Goal: an in-plane stress of −4.2 GPa (tolerance 0.4 GPa) for Au4Pd (C2/m), by adjusting the biaxial strain in the (010) plane. Method: PBEsol in Quantum ESPRESSO 7.5. Only the settings -3, -1.5, +1.5 and +3 % are open to me for calculations.

I began with a run at +3 %, which gave 4.4 GPa. At this point the result is too high. I know that more stretching needs more tensile stress, so the next setting to try is −1.5 %. It gave −2.5 GPa. From a straight line through the last two runs I expected the target near −2.6 %. The run at −3 %, the nearest setting, gave −3.9 GPa. The result lies within the tolerance of the target, so no further runs are needed.